Elastic constant C11 of GeC (R-3m) as a function of biaxial strain in the (0001) plane

At what biaxial strain in the (0001) plane does the elastic constant C11 of GeC (R-3m) come to 320 GPa, within 6 GPa? To answer this, we carried out PBEsol calculations with Quantum ESPRESSO. Runs could be performed only at -2.4, -1.2, 0, +1.2 and +2.4 %.

The first run, at -1.2 %, gives 414 GPa. Because the value is too high and one run gives no direction, we made a second run at +1.2 %. This yields 351 GPa.

Fitting a straight line to the last two points gives an estimate of about +2.4 %. The next run is at the nearest available setting, +2.4 %, and gives 320 GPa. The result falls within the tolerance, which completes the search after three runs.

Each run mentioned in the text appears in the table below, arranged in the order of calculation.

| strain (%) | C11 (GPa) |
|---|---|
| -1.2 | 414 |
| 1.2 | 351 |
| 2.4 | 320 |